The task is to bring the minimum direct gap of Ta2O5 (Cmmm) to 2.51 eV, within 0.02 eV, by changing the strain along [001] under uniaxial stress. Each run is a PBE calculation in Quantum ESPRESSO. Only a fixed set of settings can be used. These are 0, +1.5, +3 and +4.5 %.

The first run, at +4.5 %, gives 2.35 eV.
The first run used the setting at one end of the range, and its result was too low. Only settings on one side remain. The next run uses +1.5 % and gives 2.68 eV.
We draw a straight line through the last two results. It meets the target near +3.0 %. We run at +3 %, the closest setting, and get 2.52 eV.
This meets the target. The search is over after three runs.